Using PBE in VASP, we look for the biaxial strain in the (11-20) plane at which Fe5Ni (R-3m) has a density of 6.853 g/cm³, give or take 0.005 g/cm³. The workflow can run calculations only at -1.6, -0.8, 0, +0.8 and +1.6 %.

Our first setting is 0 %. The result is 6.786 g/cm³.

The current value is too low. Since stretching a crystal usually lowers its density, the next setting has to lie on the side that corrects this, which is -1.6 %. It gives 6.851 g/cm³. That is close enough to 6.853 g/cm³ to fall within the tolerance, and the search stops after two runs.